**Tuning the volume per atom of MgHgCl4 (P-4m2) through the pressure**

The volume per atom of MgHgCl4 (P-4m2) is to be brought to 23.9 Å³, within 0.2 Å³, by choosing the pressure. Calculations use PET-OMat-S+D3(BJ) in UPET 0.3.1. Only the settings 0, 1, 2 and 4 GPa are available for calculation.

The search starts at 0 GPa, which gives 27.1 Å³.

The last result was too high. The relevant physical fact is that pressure lowers the volume per atom. Accordingly, 1 GPa was chosen next. This run gave 24.0 Å³. The deviation from 23.9 Å³ is within the tolerance. In total, the search took two runs.